**How to find the pressure that gives GaInTe2 (I222) a wanted mean nearest-neighbour distance**

Our question is simple to state: what pressure brings the mean nearest-neighbour distance of GaInTe2 (I222) to 2.9042 Å, to within 0.0020 Å? Calculations with PET-OMat-S in UPET 0.3.1 will tell us. Runs are available at 0, 0.5, 1 and 2 GPa and at no other settings.

To begin, we try 0 GPa. The result is 2.9122 Å. Our current value is too high. Because pressure usually brings the atoms closer together, the next run uses 1 GPa, and the result is 2.8944 Å.

A straight line through the last two runs reaches the target at about 0.45 GPa. The nearest available setting is 0.5 GPa, which gives 2.9041 Å. This lies within the tolerance, so we are done.